This brief records a search for the share of Sb replaced by As that brings the mean nearest-neighbour distance of MgIn2Sb (Cm) to 2.95 Å, to within 0.01 Å, using PBEsol as implemented in VASP. Results can be obtained at 0, 25, 50, 75 and 100 %. Intermediate or additional settings are not available.

The run at 25 % returns 2.89 Å.

This is too low. As a single run does not show which direction to take, a second run is made at 50 %. It gives 2.82 Å.

From the last two runs, a linear estimate puts the target at approximately 4 %. The nearest setting that can be used is 0 %, which gives 2.95 Å.

The value is sufficiently close to the target of 2.95 Å, and the search is complete after three runs.